# Matching a required density within crystals of space group R-3m that contain boron

Which of 16 crystals of space group R-3m that contain boron has a density of 6.08 g/cm³, within 0.30 g/cm³? We calculate the density one candidate at a time with PBE in ABINIT 10.8.3.

Known values of mean atomic mass for the candidates are as follows.

```
candidate  mean atomic mass (u)
NbV2B6                       29
Nb2VB6                       34
Ta2AlB6                      50
B6P                          14
Zr2TiB6                      33
Ta2VB6                       53
Y2HfB6                       47
B6As                         20
Zr2HfB6                      47
Ta2MoB6                      58
TaMo2B6                      49
TaAl2B6                      33
ScTi2B6                      23
ZrTi2B6                      28
Sc2TiB6                      23
Zr2VB6                       33
```

The choice of the next candidate follows a trend seen in earlier results for crystals of space group R-3m that contain boron: a higher mean atomic mass mostly accompanies a higher density.

1. The search begins with Zr2HfB6. Its calculated density is 7.71 g/cm³.
2. To lower the result, the search moves to a lower mean atomic mass with Nb2VB6 (34 u), which gives 6.27 g/cm³.

After two runs, this crystal is identified as the one sought.